**Picking a candidate from crystals that contain zinc with a given Young's modulus**

We have 12 crystals that contain zinc and want the one whose Young's modulus is 63 GPa, give or take 3 GPa. Each candidate is calculated separately with r2SCAN in the unnamed plane-wave code.

For each candidate, the mean nearest-neighbour distance is known from earlier work. The table lists them.

| candidate | mean nearest-neighbour distance (Å) |
|---|---|
| ZnCdO2 (P-4m2) | 2.0347 |
| Y3ZnTlP4 (P-43m) | 2.6309 |
| ZnBe3SeS3 (R3m) | 2.1585 |
| MgZnSe2 (P3m1) | 2.4855 |
| ZnSnO3 (R3c) | 2.0023 |
| Zn4SeS3 (P3m1) | 2.3457 |
| ZnAu (CsCl type) | 2.7269 |
| Sr2ZnAsP (Cmc2_1) | 2.7259 |
| NaScZn4As4 (P2/m) | 2.5475 |
| ZnBe3Se4 (P-43m) | 2.2764 |
| ZnO (zinc blende) | 1.9713 |
| HgZnTe2 (P-4m2) | 2.7072 |

For crystals that contain zinc, previous results suggest that the mean nearest-neighbour distance and the Young's modulus tend to move in opposite directions. So a candidate with a larger mean nearest-neighbour distance is likely to have a lower Young's modulus.

The first candidate is ZnSnO3, and its Young's modulus comes out at 221 GPa.

We are above the target, so I chose ZnAu, which has a larger mean nearest-neighbour distance (2.7269 Å). The calculation gives 62 GPa.

So this crystal is the one, found after two runs.